The share of Zr replaced by Hf required for a target density in ZrAl3 (I4/mmm)

To locate the share of Zr replaced by Hf that brings the density of ZrAl3 (I4/mmm) to 5.76 g/cm³ (tolerance 0.10 g/cm³), we carried out a series of r2SCAN calculations with VASP 6.6.1. Calculations are available only at the following settings: 0, 25, 50, 75 and 100 %.

The search started at 100 % with a result of 6.40 g/cm³. A value above the target at the limiting setting restricted the search to the settings on the opposite side. Accordingly, 75 % was chosen for the second run, and it gave 5.83 g/cm³. This lies within the tolerance of the target value, and the search therefore stops here.